## Strain along [110] under uniaxial stress and the volume per atom of Pd8PI (P-4)

Calculations with PET-MAD-S 1.6 in UPET 0.3.1 are used to find the strain along [110] under uniaxial stress at which Pd8PI (P-4) attains a volume per atom of 16.39 Å³, to within 0.01 Å³. Runs can be carried out at -2, -1, 0, +1 and +2 %, and at no other setting.

The search begins at 0 %, where the result is 16.36 Å³.

Physical reasoning fixes the next step. The present value is too low, and stretching a crystal usually gives it more volume, so the search continues with +1 %, giving 16.39 Å³.

The result therefore matches the target of 16.39 Å³ within the tolerance, and no further runs are needed.